Search among 12 crystals of space group P4/mmm that contain oxygen for an elastic constant C11 of 349 GPa, within 4 GPa. Method: PBEsol in Quantum ESPRESSO 7.5, one candidate per run.

Earlier calculations give the following values of formation energy for the candidates.

| candidate | formation energy (eV/atom) |
|---|---|
| LiNiO2 | -1.20 |
| Sr2ScTaO6 | -3.24 |
| BaHf2PbO6 | -3.04 |
| SrAgO2 | -1.55 |
| InHgO | -0.14 |
| Mg2ZnCdO4 | -1.89 |
| SrAuO2 | -1.48 |
| CaHfSO2 | -2.75 |
| Ba2ZrSnO6 | -2.86 |
| NaLaZr2O6 | -3.23 |
| Ba2TaAlO6 | -3.06 |
| La2ScAlO6 | -3.40 |

For crystals of space group P4/mmm that contain oxygen, earlier results indicate that elastic constants C11 mostly fall as formation energies rise. Candidates are chosen accordingly.

1. The first candidate is Ba2ZrSnO6, with an elastic constant C11 of 290 GPa.
2. That is too low. Next comes a crystal with a lower formation energy: La2ScAlO6, at -3.40 eV/atom. It gives 357 GPa.
3. Linear estimate: target at formation energy ≈ -3.34 eV/atom. The closest remaining candidate, Sr2ScTaO6 at -3.24 eV/atom, gives 365 GPa.
4. For Sr2ScTaO6 the result moved the wrong way. This shows that formation energy alone does not determine the outcome. The search continues. A candidate with a higher formation energy should bring the value down. The next one is BaHf2PbO6, whose formation energy is -3.04 eV/atom, and it gives 352 GPa.

This crystal is the one sought. Search complete.